## Candidate search for a given mean nearest-neighbour distance among crystals of space group Imm2 that contain oxygen

Target: a mean nearest-neighbour distance of 2.1208 Å, within 0.0100 Å, among 10 crystals of space group Imm2 that contain oxygen. Candidates are calculated one at a time with LDA in GPAW 26.7.0. The table lists the mean atomic mass of each candidate, known beforehand.

| candidate | mean atomic mass (u) |
|---|---|
| SiGe2SnO8 | 35.0 |
| Ti3GeO8 | 28.7 |
| BaSrCuO3 | 56.1 |
| TiGe3O8 | 32.8 |
| SrCdCuO3 | 51.9 |
| SrCaCuO3 | 39.9 |
| Ge2N2O | 37.9 |
| SrCuPbO3 | 67.7 |
| MgZn2O3 | 33.8 |
| MgSc2ZnAl2O8 | 25.8 |

For crystals of space group Imm2 that contain oxygen, earlier results indicate that mean atomic masses and mean nearest-neighbour distances mostly rise together. Candidates are chosen accordingly. Starting with SrCaCuO3, the calculation gives 2.0582 Å. That is too low. Next comes a crystal with a higher mean atomic mass: SrCdCuO3, at 51.9 u. It gives 2.0394 Å. The result for SrCdCuO3 moved away from the target, against the rule of thumb. Mean atomic mass is not all that counts. The search continues. Since the result falls short of the target, I choose BaSrCuO3, with a higher mean atomic mass of 56.1 u. It yields 2.1268 Å. This crystal is the one sought. Search complete.